Starting from 12 crystals that contain silicon, candidates were calculated one by one with SCAN in GPAW 26.7.0 to find one with a minimum direct gap of 1.35 eV, within 0.20 eV. Relaxed structures were taken from prior PBEsol calculations.

The table below gives the known mean atomic mass of each candidate.

| candidate | mean atomic mass (u) |
|---|---|
| SiO2 (P3_121) | 20.0 |
| Si3SnO8 (C2) | 27.6 |
| SiSn (R-3m) | 73.4 |
| SiC (wurtzite) | 20.0 |
| SiGe (R-3m) | 50.4 |
| GeSiC2 (P-4m2) | 31.2 |
| SiC (P6_3mc) | 20.0 |
| Si3SnO8 (P-4) | 27.6 |
| ZnSiN2 (P3m1) | 30.4 |
| Si3GeO8 (P-4) | 23.7 |
| SiGeO4 (P-42_1m) | 27.5 |
| MgSiN2 (R3m) | 20.1 |

The choice of the next candidate was guided by earlier results for crystals that contain silicon: in these, a higher mean atomic mass was mostly found together with a smaller minimum direct gap.

MgSiN2 was taken as the first candidate. Its minimum direct gap was 2.06 eV.

The result was above the target, and the next candidate was chosen with a higher mean atomic mass. This was SiGeO4 (27.5 u), which gave 3.64 eV.

For SiGeO4, the value moved the wrong way despite the rule of thumb, which showed that the mean atomic mass was not the only factor. The search was continued. Being too high, this pointed to a crystal with a higher mean atomic mass. The choice was SiGe, with 50.4 u, and it gave 1.24 eV.

The value was within the tolerance, so this crystal was taken as the result of the search.